The transverse speed of sound is to be calculated with WC in SIESTA, one crystal at a time, until one of 12 elemental crystals is found with a value of 2.48 km/s, within 0.06 km/s. Before the search starts, the volume per atom of the candidates is already available from earlier calculations. The values are collected here.

```
candidate  structure  volume per atom (Å³)
Ni               fcc                10.479
Fe               bcc                11.014
W                bcc                15.823
Co               fcc                10.482
Fe               hcp                 9.890
Mo               bcc                15.506
Se            P3_221                24.402
Ta               bcc                17.704
Ag               fcc                16.873
Pd          P6_3/mmc                14.652
Ti               fcc                16.740
Sn            I4/mmm                27.244
```

The choice of candidates is guided by a trend seen in earlier results for elemental crystals: where the volume per atom is larger, the transverse speed of sound is mostly lower.

1. Candidate 1 is Mo, giving 3.51 km/s.
2. Because the last result exceeds the target, Se is taken next for its larger volume per atom of 24.402 Å³. Its result is 2.08 km/s.
3. Because the last result falls short of the target, Ta is taken next for its smaller volume per atom of 17.704 Å³. Its result is 2.02 km/s.
4. This runs against the rule of thumb: the result for Ta lies further from the target. The volume per atom is therefore not the only thing that matters, and the search proceeds. Since the value is too low, the next crystal should have a smaller volume per atom. The choice is Ti, at 16.740 Å³, and it yields 2.45 km/s.

This crystal is the one that was looked for, so the search ends here.